Among 9 crystals of space group P-6m2, we calculate the longitudinal speed of sound of one candidate at a time with PBE in SIESTA, looking for one within 0.200 km/s of 2.014 km/s. The mean nearest-neighbour distance of every candidate is known from previous calculations. Here they are:

```
candidate  mean nearest-neighbour distance (Å)
TaVN2                                    2.138
TaNbN2                                   2.236
Ti4TeSe3                                 2.652
Sc2Te2Se                                 2.814
Ti2PI                                    2.619
Li6SeC                                   2.211
Tl3Br2Cl                                 3.343
LaPtSb                                   2.916
TiMoSi2                                  2.593
```

Among crystals of space group P-6m2, a larger mean nearest-neighbour distance has mostly gone together with a lower longitudinal speed of sound in earlier results. That helps decide which candidate to try.

Our first calculation, for TaVN2, gives 7.681 km/s. The result is above the target, so we turn to a crystal with a larger mean nearest-neighbour distance, namely Tl3Br2Cl (3.343 Å), which gives 2.036 km/s. This crystal fits the target of 2.014 km/s, and the search ends here.